Task: find the isotropic strain that brings the shortest interatomic distance of BN (P6_3/mmc) to 1.481 Å (tolerance 0.002 Å). Method: PBE+D3(BJ), program: the unnamed code. The calculations are restricted to the settings 0, +0.6, +1.2 and +2.4 %.

Starting at 0 % gives 1.447 Å.

The current result is too low. It is known that stretching the lattice lengthens the bonds. The search therefore moves to +1.2 %, which yields 1.464 Å.

The linear estimate from the last two runs is about +2.40 %. The next run is at the nearest setting, +2.4 %, and gives 1.482 Å.

The tolerance is met, so no further run is needed.